# Looking for the pressure that gives AgAuPd2 (C2/m) the wanted lattice parameter c

Task: tune the pressure until AgAuPd2 (C2/m) has a lattice parameter c of 4.7934 Å, within 0.0070 Å. All runs are vdW-DF-cx in SIESTA. The available settings are limited to 0, 5, 10 and 15 GPa, and the answer must be sought among these.

First run at 0 GPa: 4.8935 Å. The value so far is too high. Since pressure usually shortens the lattice parameters, the next run uses 10 GPa, which gives 4.8086 Å.

Right direction, not far enough yet. Next is 15 GPa: 4.7715 Å. Neither 10 GPa nor 15 GPa gets within the tolerance of the target, although 4.7934 Å lies between their results and the two settings are neighbours. The nearer one is 10 GPa, with 4.8086 Å. A straight line through both results crosses 4.7934 Å at about 12.0 GPa.